At what biaxial strain in the (0001) plane does Mo4Te2Se3S3 (P3m1) have a volume per atom of 20.5 Å³, to within 0.1 Å³? I find out with calculations in GPAW 26.7.0, using PBE+D3(BJ). For this question I am restricted to runs at 0, +0.8, +1.6 and +2.4 %.

At +1.6 % the result is 20.2 Å³. With the value too low at this point, I use the fact that stretching a crystal usually gives it more volume. Accordingly I run +2.4 % next, which gives 20.5 Å³. The result falls inside the tolerance, and I stop the search at this point.